This search sought the share of K replaced by Rb giving K3TaO8 (I-42m) a volume per atom of 16.544 Å³, within 0.080 Å³. All runs used PBEsol with VASP. Runs were possible only at 0, 33.3, 66.7 and 100 %.

A first calculation at 33.3 % returned 15.475 Å³. One run below the target left the direction open, so the next was made at 0 %. It gave 14.985 Å³. Since the last step had moved away from the target, 66.7 % was tried next, on the opposite side. It returned 15.984 Å³. The result moved toward the target but fell short. A run further on, at 100 %, gave 16.549 Å³. This was within the tolerance, and the search for 16.544 Å³ ended after four runs.

The table below records every run from this study in the order it was carried out.

```
share replaced (%)  volume per atom (Å³)
33.3                              15.475
0                                 14.985
66.7                              15.984
100                               16.549
```